Task: find the biaxial strain in its plane that brings the mean nearest-neighbour distance of NbSeS (single layer) to 2.5290 Å (tolerance 0.0009 Å). Method: PBE, program: GPAW 26.7.0. Only the following settings are available for calculation: -0.75, 0, +0.75 and +1.5 %.

First run: 0 %, result 2.5227 Å. The current result is too low. It is known that stretching a crystal usually moves its atoms apart. The search therefore moves to +1.5 %, which yields 2.5353 Å. A straight line through the last two runs reaches the target at about +0.75 %. The nearest available setting is +0.75 %, which gives 2.5290 Å. The tolerance is met, so no further run is needed.